### Locating a required degree of spin polarisation near the Fermi level among crystals that contain manganese

Target: a degree of spin polarisation near the Fermi level of 39.7 % ± 2.0 %. Candidates: 12 crystals that contain manganese. Method: optB88-vdW, SIESTA 5.4.2, one candidate per run. For each candidate the mean atomic mass is known in advance. The table gives these values.

| candidate | structure | mean atomic mass (u) |
|---|---|---|
| MnGa | P4/mmm | 62.33 |
| MnFe3 | Cmmm | 55.62 |
| MnO | rock salt | 35.47 |
| MnCo2Ni | P4/mmm | 57.87 |
| MnZn | CsCl type | 60.16 |
| MnNi | CsCl type | 56.82 |
| MnAu2 | I4/mmm | 149.63 |
| MnNi3 | Cu3Au type | 57.75 |
| MnCu3Se2S2 | Cmm2 | 58.45 |
| TiMnCo2 | Heusler | 55.17 |
| HfMnB | P-62m | 81.41 |
| MnPt3 | Cu3Au type | 160.04 |

Within crystals that contain manganese, the mean atomic mass and the degree of spin polarisation near the Fermi level have so far tended to move in opposite directions, those with a higher mean atomic mass mostly having a lower degree of spin polarisation near the Fermi level. This informs the selection.

MnAu2 is calculated first, giving a degree of spin polarisation near the Fermi level of 6.7 %.

Below target. Next: MnGa, lower mean atomic mass (62.33 u). Result: 27.4 %.

This is too low, so a crystal with a lower mean atomic mass is taken next: MnO, with 35.47 u. It gives 39.1 %.

This crystal is therefore the one sought, and no further candidates are examined.